Calculations with PBEsol in VASP 6.6.1 were used to find at which share of Na replaced by Mg the lattice parameter a of Na (hcp) came to 3.309 Å, within 0.020 Å. The available settings were limited to 16.7, 66.7, 83.3 and 100 %, and no runs were made at other values.

The search began at 100 %, where the calculation gave 3.176 Å.

The first run, at an extreme setting, had fallen short of the target. With only one direction open, 66.7 % came next. Its result was 3.322 Å.

The target of 3.309 Å was thereby met within the tolerance, and the search ended after two runs.